Looking through crystals that contain titanium for the right volume per atom

The aim here is to find, among 13 crystals that contain titanium, one with a volume per atom of 14.7 Å³ to within 0.3 Å³. Each candidate gets its own PBEsol calculation in VASP 6.6.1, one after the other. Below is the mean atomic mass for every candidate, known before the search starts.

```
candidate          mean atomic mass (u)
ZrTi2CrN4 (P2/m)                  36.87
Ti4GaSn (P-6m2)                   63.32
MgTiN2 (R-3m)                     25.05
Sc2TiSbO6 (R3)                    35.55
ZrTi2MoN4 (R3m)                   42.37
Ti4Fe2CN (P-3m1)                  41.15
HfTiTa2Si4 (Pmmm)                 87.57
TiW3 (R-3m)                      149.85
Ti4NiP (P4/mcc)                   46.86
Ti3SnO8 (Cmmm)                    32.53
BaSrHfTiO6 (P4mm)                 54.73
TiSn2O6 (C222)                    42.36
TiRu (P4/nmm)                     74.47
```

Earlier results for crystals that contain titanium show that those with a higher mean atomic mass mostly have a larger volume per atom. We use this to guide the choice.

The search opens with Ti3SnO8. Its volume per atom is 10.8 Å³. Too low. Going to a higher mean atomic mass, we tried TiRu (74.47 u) and got 14.5 Å³. With that, we have found the crystal we wanted, and no further candidates need checking.